The aim was to find the biaxial strain in the (0001) plane at which the in-plane stress of Hg2AsI (R3m) reached 1.265 GPa, within 0.100 GPa. This was answered with PBEsol calculations in VASP. Only the settings -1.6, -0.8, +0.8 and +1.6 % were available for the runs.

At -0.8 %, the first run gave -0.734 GPa.

With the value so far too low, the search moved to the side indicated by the physics, because more stretching needs more tensile stress. The run at +0.8 % gave 0.673 GPa.

A linear estimate from the last two runs put the target at about +1.47 %. The run was made at +1.6 %, the nearest available, and gave 1.288 GPa.

That met the target of 1.265 GPa within the tolerance, so the search stopped.

A record of all runs, in the order in which they were performed, is given below.

| strain (%) | in-plane stress (GPa) |
|---|---|
| -0.8 | -0.734 |
| 0.8 | 0.673 |
| 1.6 | 1.288 |